Among 13 crystals that contain caesium, the search looks for a volume per atom of 20.35 Å³, allowing 0.80 Å³. Each candidate is calculated separately with r2SCAN in VASP 6.6.1.

Known beforehand for all candidates is the mean atomic mass, given here:

```
candidate         structure  mean atomic mass (u)
CsBr            zinc blende                106.41
CsVS3      cubic perovskite                 56.01
Cs2KYBr6              Fm-3m                 87.32
CsH             zinc blende                 66.96
CsSnI3     cubic perovskite                126.46
CsBr              rock salt                106.41
CsH4F                 P-43m                 25.99
Cs2KVTe6              Fm-3m                112.15
CsH                     R3m                 66.96
CsH               CsCl type                 66.96
CsCl              rock salt                 84.18
CsAs              CsCl type                103.92
CsAl2           cubic Laves                 62.29
```

Earlier results for crystals that contain caesium show that those with a higher mean atomic mass mostly have a larger volume per atom. This guides the choice of candidates.

First, CsAl2 is calculated. Result: 29.57 Å³. The value is too high. The candidate CsVS3 has a lower mean atomic mass, 56.01 u, and its result is 33.32 Å³. The result for CsVS3 runs against the expected trend. The mean atomic mass does not fully determine the outcome. Further candidates follow. Since the value is above the target, the search moves to a lower mean atomic mass. CsH4F, at 25.99 u, yields 20.80 Å³. This matches 20.35 Å³ within the tolerance. The search ends here.